### Films with (11-20) faces with a chosen minimum direct gap

Target: a minimum direct gap of 4.402 eV, within 0.200 eV. Candidates: 13 films with (11-20) faces. Method: r2SCAN+D3(BJ)-ATM in the unnamed plane-wave code, one calculation at a time.

From earlier calculations, the mean nearest-neighbour distance is known for every candidate. It is listed below.

| candidate | crystal structure | film | mean nearest-neighbour distance (Å) |
|---|---|---|---|
| AlGaCu2O4(11-20) | P-3m1 | 5.9 Å | 1.8230 |
| MgZn2O3(11-20) | P3m1 | 6.5 Å | 1.8964 |
| KSrCO3F(11-20) | P-6m2 | 10.5 Å | 1.8174 |
| RbBrO3(11-20) | R3m | 9.2 Å | 1.9212 |
| Y2O3(11-20) | P-3m1 | 11.0 Å | 2.1996 |
| Ga2SbP(11-20) | R3m | 6.2 Å | 2.4154 |
| AlInSbAs(11-20) | P3m1 | 10.9 Å | 2.5362 |
| KBrO3(11-20) | R3m | 11.8 Å | 1.8808 |
| LiTaO3(11-20) | R3c | 7.8 Å | 1.8960 |
| Al3InBAs5(11-20) | R3m | 5.9 Å | 2.3136 |
| Sc6TeO12(11-20) | R-3 | 9.2 Å | 1.9616 |
| In4CdSb4S(11-20) | R3m | 9.1 Å | 2.7131 |
| Sc3AlN4(11-20) | R-3m | 7.7 Å | 2.0696 |

In films with (11-20) faces, the minimum direct gap is mostly smaller where the mean nearest-neighbour distance is larger. Earlier results show this, and we use it to choose. The first candidate is Y2O3(11-20). Its minimum direct gap comes out at 3.337 eV. Too low. Next comes a crystal with a smaller mean nearest-neighbour distance, Sc6TeO12(11-20) (1.9616 Å). Result: 3.803 eV. The last result is too low. So a crystal with a smaller mean nearest-neighbour distance is next: KBrO3(11-20), with 1.8808 Å. It gives 4.508 eV. That is close enough to 4.402 eV. This crystal is the answer.